## Tuning the in-plane stress of YScIn2N4 (Cm) by biaxial strain in the (100) plane

Using VASP 6.6.1 with r2SCAN, I determine at which biaxial strain in the (100) plane the in-plane stress of YScIn2N4 (Cm) is 7.7 GPa, to within 0.8 GPa. The set of settings I can compute is fixed to -2, -1, +1 and +2 %, and no other setting can be checked.

Run 1 is at +1 %. It gives 3.9 GPa. The last run left the value too low. Given that more stretching needs more tensile stress, the next setting should be +2 %. With it I get 7.4 GPa. This is close enough to 7.7 GPa, so no further run is needed.